Runs with PBE in the unnamed code were used to locate the biaxial strain in the plane normal to [001] at which the volume per atom of Ag (fcc) equals 18.06 Å³ to within 0.03 Å³. The set of possible settings is fixed: -3, 0, +1.5 and +3 %.

The first run, at 0 %, gives 17.85 Å³. So far the value is too low. The next setting follows from the fact that stretching a crystal usually gives it more volume, which points to +3 %. Its result is 18.07 Å³. With this result inside the tolerance, the search is complete after two runs.